### Searching crystals of space group Fm-3m that contain bromine for a given formation energy

The task is to find, among 10 crystals of space group Fm-3m that contain bromine, one whose formation energy is −1.2501 eV/atom within 0.0500 eV/atom. The formation energy comes from PBEsol calculations in the unnamed plane-wave code, run for one candidate at a time.

The volume per atom of each candidate is already known from earlier calculations:

| candidate | volume per atom (Å³) |
|---|---|
| Rb2OsBr6 | 30.649 |
| K2OsBr6 | 29.533 |
| K2SeBr6 | 30.823 |
| Rb2SeBr6 | 31.854 |
| Cs2LiLaBr6 | 34.664 |
| Cs2ZrBr6 | 34.953 |
| Ag2SeBr6 | 26.853 |
| Cs2GePbBr6 | 36.394 |
| Cs2OsBr6 | 32.691 |
| Tl2OsBr6 | 28.571 |

The choice follows a trend seen in earlier results for crystals of space group Fm-3m that contain bromine: those with a larger volume per atom mostly have a lower formation energy.

I started with Cs2LiLaBr6 and got a formation energy of −1.9908 eV/atom. Since the value falls short, a candidate with a smaller volume per atom comes next. That is Rb2OsBr6 (30.649 Å³), which gives −1.0524 eV/atom. Drawing a straight line through the last two results gives a volume per atom of roughly 31.495 Å³. The closest remaining match is Rb2SeBr6 at 31.854 Å³, with a result of −1.0921 eV/atom. The last result lies above the target. Going to a larger volume per atom, the choice is Cs2OsBr6 with 32.691 Å³, giving −1.0965 eV/atom. No hit this time. The computed values point to a volume per atom between 32.691 Å³ and 34.664 Å³ for the crystal we are after, and no remaining candidate sits in that range. Cs2OsBr6 came closest with −1.0965 eV/atom.